Calculations with r2SCAN in VASP 6.6.1 were used to find which of 11 films with (11-20) faces has an ionisation energy of 5.994 eV, within 0.070 eV. We calculated one candidate at a time. The following table reports, for each candidate, the band gap obtained in earlier calculations.

| candidate | crystal structure | film | band gap (eV) |
|---|---|---|---|
| KCrS2(11-20) | R-3m | 7.2 Å | 0.6 |
| In3AsP2(11-20) | P3m1 | 8.5 Å | 1.5 |
| AlGaIn3Sb5(11-20) | R3m | 6.8 Å | 0.4 |
| MgSiN2(11-20) | R-3m | 7.1 Å | 1.8 |
| ZnIn4P4S(11-20) | R3m | 6.2 Å | 1.0 |
| GeSn2Te2Se(11-20) | P3m1 | 4.3 Å | 1.1 |
| AlGa4P5(11-20) | R3m | 3.8 Å | 2.3 |
| AlGa2In2P5(11-20) | R3m | 4.0 Å | 2.2 |
| InAlSb2(11-20) | P3m1 | 4.5 Å | 1.7 |
| ZnHgSeS(11-20) | R3m | 4.0 Å | 2.1 |
| CdZnS2(11-20) | R3m | 9.9 Å | 2.3 |

In earlier results for films with (11-20) faces, crystals whose band gap is larger mostly have a higher ionisation energy. We rely on this trend when selecting candidates. For the first candidate, KCrS2(11-20), the ionisation energy came out as 3.764 eV. Since the value was below the target, we chose a crystal with a larger band gap. The choice was AlGa4P5(11-20), at 2.3 eV, which gave 5.927 eV. It is therefore the crystal that was looked for. The search required two runs.